## Screening crystals of space group P4/mmm for a chosen density

Our task is to find, among 12 crystals of space group P4/mmm, a crystal with a density of 5.397 g/cm³, within 0.200 g/cm³. Each candidate is calculated in turn with PBEsol, using VASP 6.6.1.

We already know the mean atomic mass of all the candidates, and it is given in the following table.

\begin{tabular}{lr}
\hline
candidate & mean atomic mass (u) \\
\hline
SrHf2W2S6 & 91 \\
Ba2ZrSnS6 & 68 \\
Sr2VAsO6 & 40 \\
Zn2TeS & 73 \\
K2PtCl4 & 59 \\
Lu3InN4 & 87 \\
SrPdO2 & 57 \\
Cd2Rh & 109 \\
ScSn2BiO6 & 59 \\
Sr2TaFeO6 & 51 \\
GeSnTeS & 88 \\
Hf2W2PbS6 & 102 \\
\hline
\end{tabular}

Since earlier results for crystals of space group P4/mmm mostly pair a higher mean atomic mass with a higher density, we can use the mean atomic mass to steer the search among these candidates. Our first choice is SrHf2W2S6, for which we obtain 7.874 g/cm³. This is too high, so a crystal with a lower mean atomic mass is chosen next: Ba2ZrSnS6, with a mean atomic mass of 68 u. It gives 4.513 g/cm³. By a linear estimate from the last two results, the target should lie at a mean atomic mass of about 74 u. The candidate left that comes nearest is Zn2TeS, with 73 u, and its result is 6.187 g/cm³. So the search comes to an end without finding the crystal. If the guiding rule holds, its mean atomic mass ought to lie between 68 u and 73 u, and the results gathered so far agree with that, but no candidate we have not yet tried has a mean atomic mass in this range. The closest value we obtained was 6.187 g/cm³, for Zn2TeS.